Which of 10 crystals that contain nitrogen has a bulk modulus of 358.65 GPa, within 8.00 GPa? Candidates are calculated one after another with MACE-MPA-0 in MACE 0.3.16. Each candidate's volume per atom, taken from earlier calculations, is shown in the following table.

```
candidate    structure  volume per atom (Å³)
Al2Ga4PN5         P3m1                12.703
ScGa3In2N6          Cm                13.559
ZrHf7N8          P-6m2                11.742
Nb8Al2C3N3       P-3m1                12.867
Zr5NbC3N3         P3m1                12.362
Ta4Nb4SiCN4       C222                12.995
Ga5InAs2N4          Cm                15.827
HfW2MoN4         P-3m1                10.550
KTiCuN2          P-4m2                16.201
Ga3InN4             Cm                12.635
```

Among crystals that contain nitrogen, a larger volume per atom has mostly gone with a lower bulk modulus in earlier results, and the search uses this to choose.

The search opens with ScGa3In2N6, whose bulk modulus comes out as 122.28 GPa.

With the result too low, HfW2MoN4 is chosen for its smaller volume per atom of 10.550 Å³. It returns 354.56 GPa.

Here the crystal that was looked for is found, and no further candidates are needed.